We want the density of NbVWSi6 (P2) to come to 6.71 g/cm³, give or take 0.01 g/cm³, and we look for the strain along [001] under uniaxial stress that does this. Each run is a PBE calculation in GPAW. Our choice is restricted to -2.4, -1.6, -0.8 and 0 %, because these are the only settings at which a run can be done.

Our first calculation is at -2.4 %. It gives 6.75 g/cm³.

The current value is too high, and since stretching a crystal usually lowers its density, we choose -1.6 % for the next run. It yields 6.71 g/cm³. That is within the tolerance, and the search ends here.